Goal: a volume per atom of 22.98 Å³ ± 0.03 Å³ for Si4GeSn (Imm2), by varying the biaxial strain in the (001) plane. Calculations: PET-OMat-S, UPET. Only the settings -2.25, -1.5, -0.75 and 0 % are available for runs.

A first run at 0 % yields 23.20 Å³. The value is too high. Since stretching a crystal usually gives it more volume, the next setting is −0.75 %, which gives 23.00 Å³. The result is close enough to 22.98 Å³, so the search is complete after two runs.